In this section I try to find which of 14 crystals of space group I4/mmm has a formation energy of -2.063 eV/atom to within 0.100 eV/atom, calculating the formation energy of one candidate after another with MACE-MPA-0 in MACE. For each of the candidates, the mean nearest-neighbour distance had already been calculated previously, and the values are listed below.

| candidate | mean nearest-neighbour distance (Å) |
|---|---|
| Sr3Al2O6 | 2.0525 |
| Na2HgO2 | 2.1520 |
| CsRbK2Nb4O12 | 2.2162 |
| HfGe3O8 | 2.1058 |
| CaFe2P2 | 2.3617 |
| LuNi2Si2 | 2.4432 |
| Sn5Se4O | 2.7185 |
| Gd2Bi4IClO8 | 2.4445 |
| Cs2HgO2 | 2.3649 |
| Al8Co4Ni2PtRh | 2.4953 |
| Co2Ir | 2.5324 |
| Pb4As | 3.2486 |
| Ba4ZrTiSn2O12 | 2.2295 |
| Hf2VN3 | 2.1604 |

For crystals of space group I4/mmm, earlier results indicate that a larger mean nearest-neighbour distance usually goes together with a higher formation energy. This helped in deciding which candidate to try. Starting with Al8Co4Ni2PtRh, the formation energy comes out as -0.716 eV/atom. Since the result is too high, I chose a crystal with a smaller mean nearest-neighbour distance next, namely Sr3Al2O6 (2.0525 Å), and it gives -3.039 eV/atom. A linear estimate from the last two results places the target near a mean nearest-neighbour distance of 2.2385 Å. Among the candidates left, Ba4ZrTiSn2O12 is closest at 2.2295 Å, and its result is -2.810 eV/atom. This is too low, so the next candidate should have a larger mean nearest-neighbour distance: Gd2Bi4IClO8, with a mean nearest-neighbour distance of 2.4445 Å, which gives -2.124 eV/atom. This meets the target of -2.063 eV/atom within the tolerance, so the search ends with this crystal after four runs.